The goal is a density of 9.35 g/cm³, within 0.10 g/cm³, among 10 crystals that contain selenium. The candidates are calculated one by one with rev-vdW-DF2 in VASP 6.6.1. For guidance, the table below gives the known mean atomic mass of each candidate.

<table>
<tr><th>candidate</th><th>mean atomic mass (u)</th></tr>
<tr><td>ReMoSe4 (Cm)</td><td>99.67</td></tr>
<tr><td>TiSe2 (P6_3mc)</td><td>68.60</td></tr>
<tr><td>Sn5Te4Se6 (P3m1)</td><td>105.19</td></tr>
<tr><td>TiSe5 (Cmcm)</td><td>73.79</td></tr>
<tr><td>ZnCd2Se3 (I4/mmm)</td><td>87.85</td></tr>
<tr><td>CrSeS (P3m1)</td><td>54.34</td></tr>
<tr><td>ReMoTeSeS2 (P3m1)</td><td>92.14</td></tr>
<tr><td>NbWTeSe3 (P3m1)</td><td>106.88</td></tr>
<tr><td>Hg2TeSe (C2/m)</td><td>151.94</td></tr>
<tr><td>Ge7SnSe8 (Cm)</td><td>78.68</td></tr>
</table>

Earlier results for crystals that contain selenium show that those with a higher mean atomic mass mostly have a higher density, and this guides which candidate to try next.

A first calculation for Sn5Te4Se6 gives a density of 6.17 g/cm³. Below target. The next choice is Hg2TeSe, with a higher mean atomic mass of 151.94 u. Its result is 9.32 g/cm³. This is the crystal we were looking for, so the search ends here, after two runs.